For SrS (rock salt), the pressure giving a band gap of 2.19 eV within 0.02 eV is located with LDA calculations in SIESTA. The settings available for runs are limited to 0, 2, 4, 6 and 8 GPa.

At 2 GPa, a value of 2.11 eV is obtained. The value is too low. To find which way to go, a run at 6 GPa is made, giving 1.93 eV.

A straight line through the last two runs reaches the target at about 0.2 GPa. The nearest available setting is 0 GPa, which gives 2.20 eV. Since the target is reached within the tolerance, the search is complete.